Target: an effective electron mass of 0.7 mₑ, within 0.1 mₑ. Candidates: 11 crystals that contain antimony. Method: r2SCAN in the unnamed plane-wave code, one candidate per run. Earlier calculations provide these band gaps for the candidates:

| candidate | band gap (eV) |
|---|---|
| AlGaIn2Sb3As (Cm) | 0.396 |
| Ga6Sb2AsP3 (Pm) | 0.539 |
| AlGa4Sb3AsP (P1) | 0.831 |
| B3Sb2P (P3m1) | 0.630 |
| LiTl2SbI6 (Fm-3m) | 1.986 |
| BaNbSbO6 (P312) | 3.058 |
| Sr6Li2SbAsO12 (R-3) | 3.830 |
| Ca4BiSbO (I4mm) | 1.264 |
| Al4GeSb2Se (I-42m) | 1.105 |
| ScPtSb (half-Heusler) | 0.752 |
| BaSr2CaSb2O (I4mm) | 1.268 |

Among crystals that contain antimony, earlier results link a larger band gap to a larger effective electron mass in most cases. The search uses this. First calculated is B3Sb2P: 0.4 mₑ. The value falls short of the target, which points to a larger band gap. LiTl2SbI6, with 1.986 eV, gives 0.4 mₑ. Since the result lies below the target, BaNbSbO6 comes next, with a larger band gap of 3.058 eV. Its value is 0.7 mₑ. That matches the target of 0.7 mₑ, so this is the crystal sought. The search ends after three runs.